**Tuning the electron affinity of MoS2 (P6_3/mmc) through the number of layers**

This search looks for the number of layers that gives MoS2 (P6_3/mmc) an electron affinity of 4.30 eV, within 0.01 eV. Each run is a calculation with r2SCAN+rVV10 in VASP 6.6.1. A separate method, PBE+D3(BJ), was used to relax the structures first. The calculations could be run only at 1, 2, 3 and 5 layers.

The search begins at 3 layers, which gives 4.39 eV. Too high, then. One point alone does not reveal the direction, so the next run is at 1 layer. It returns 4.23 eV. The runs at 1 layer and 3 layers bracket the target. A run at 2 layers, in between, gives 4.30 eV. That is within the tolerance, so the search ends here.

Here are all the runs, in the order they were carried out.

| layers | electron affinity (eV) |
|---|---|
| 3 | 4.39 |
| 1 | 4.23 |
| 2 | 4.30 |